Task: find the biaxial strain in the (0001) plane at which the mean nearest-neighbour distance of Ge (P6_3/mmc) reached 2.5168 Å, within 0.0010 Å. Calculations were run with PBE in GPAW. The runs were limited to 0, +1.5, +3 and +4.5 %. No other settings were possible.

Run 1 was made at 0 % and gave 2.4921 Å.

Result too low. Because stretching a crystal usually moves its atoms apart, the search moved to +3 %, which returned 2.5107 Å.

From a straight line through the last two points, the target lay at about +4.0 %. At +4.5 %, the nearest available setting, the result was 2.5171 Å.

This result was close enough to the target of 2.5168 Å, within the tolerance, and the search was finished.

All runs described above are listed below in the order they were made.

| strain (%) | mean nearest-neighbour distance (Å) |
|---|---|
| 0 | 2.4921 |
| 3 | 2.5107 |
| 4.5 | 2.5171 |